## The substitution energy of aluminium-doped crystals and how to select by it

In this exercise we search among 9 aluminium-doped crystals for one whose substitution energy is -0.533 eV within 0.100 eV. Each candidate is calculated in turn with PBEsol in the unnamed code. For each candidate, the change in volume per atom has been calculated before, and we gather these values in the table below.

```
candidate     crystal structure                                                                 defect  change in volume (%)
ThRh2Si2                 I4/mmm                                             Al-doped, cell of 25 atoms                  0.82
SiGe7                    Pmn2_1                                             Al-doped, cell of 32 atoms                  0.55
AuSn                       Cmcm  Al-doped, −1.5% biaxial strain in the (11-20) plane, cell of 32 atoms                 -1.05
BaNi2As2O8                  R-3                                             Al-doped, cell of 52 atoms                  0.31
MgGa3Ni4                   R-3m                                             Al-doped, cell of 32 atoms                 -0.12
Mg2Zn2Hg3Te7                 Cm                                             Al-doped, cell of 28 atoms                  1.46
FeCo2Si                 Heusler                                             Al-doped, cell of 32 atoms                  1.07
Ga2SeS2                  I4_1md                                             Al-doped, cell of 30 atoms                 -0.15
GaN                    wurtzite                                             Al-doped, cell of 48 atoms                 -0.33
```

The search is guided by a trend seen in earlier results for aluminium-doped crystals. In these, the ones with a larger change in volume per atom mostly have a higher substitution energy as well. First we calculate Al-doped Ga2SeS2 and obtain a substitution energy of -0.822 eV. We are below the target and therefore move to a larger change in volume per atom. For Al-doped MgGa3Ni4, at -0.12 %, we find -0.464 eV. We have therefore found the crystal we were looking for, after two runs in total.